**Crystals that contain lithium: selection of a candidate by maximum zone-centre phonon frequency without LO shift**

This search examines 10 crystals that contain lithium for a maximum zone-centre phonon frequency without LO shift of 257.8 cm⁻¹, with a tolerance of 10.0 cm⁻¹. Each candidate is calculated individually with PBE+D3, using CP2K. Earlier calculations provide the mean nearest-neighbour distance for every candidate, as given in the following table.

```
candidate      structure  mean nearest-neighbour distance (Å)
LiAlAg2          Heusler                                2.702
Li7Cu2N3            R-3m                                1.972
Li4PbSe2I2        P4/mmm                                2.675
Li3Cd              Fm-3m                                2.829
Li3ClO             Pm-3m                                2.076
Li2Te       antifluorite                                2.779
CaLi4Se2I2        P4/mmm                                2.636
BaLiBi             P-62m                                3.330
Li2Se       antifluorite                                2.550
LiAlBr4            P-4m2                                2.499
```

Earlier results for crystals that contain lithium show that those with a larger mean nearest-neighbour distance mostly have a lower maximum zone-centre phonon frequency without LO shift. This guides the choice of candidates. The first calculation, for Li2Se, gives 377.1 cm⁻¹. The value is above the target. A larger mean nearest-neighbour distance is therefore sought, and Li3Cd (2.829 Å) is calculated next, giving 365.3 cm⁻¹. This is too high, so a crystal with a larger mean nearest-neighbour distance is taken next. The choice is BaLiBi, with a mean nearest-neighbour distance of 3.330 Å, and it gives 251.8 cm⁻¹. The search among the crystals is therefore complete, with this crystal meeting the target of 257.8 cm⁻¹.